**Pressure as a control on the mean nearest-neighbour distance of Y2TaN3O (Immm)**

This exercise finds the pressure giving Y2TaN3O (Immm) a mean nearest-neighbour distance of 2.041 Å, within 0.002 Å. All runs are PBEsol calculations in the unnamed plane-wave code. The choice of settings is limited to 0, 5, 10 and 15 GPa.

At 0 GPa, the first calculation yields 2.054 Å. The value so far is too high. Since pressure usually brings the atoms closer together, the next run uses 10 GPa. It gives 2.027 Å. The linear estimate from the last two runs is about 4.8 GPa. We use the closest setting, 5 GPa, and get 2.040 Å. This meets the target of 2.041 Å within the tolerance, and the search stops.